PBE calculations with VASP locate the pressure giving TlReS4 (I4_1/amd) a band gap of 0.45 eV (tolerance 0.02 eV). Calculations are available only at 0, 1, 2 and 3 GPa.

The run at 0 GPa returns 0.81 eV. The opening run at an extreme setting came out too high, which leaves settings on one side only. At 1 GPa, the value is 0.66 eV. The linear estimate is about 2.4 GPa. Its nearest available setting, 2 GPa, returns 0.55 eV. A straight line through the last two runs reaches the target at about 2.9 GPa. The nearest available setting, 3 GPa, gives 0.46 eV. The result lies within tolerance, so the search stops after four runs.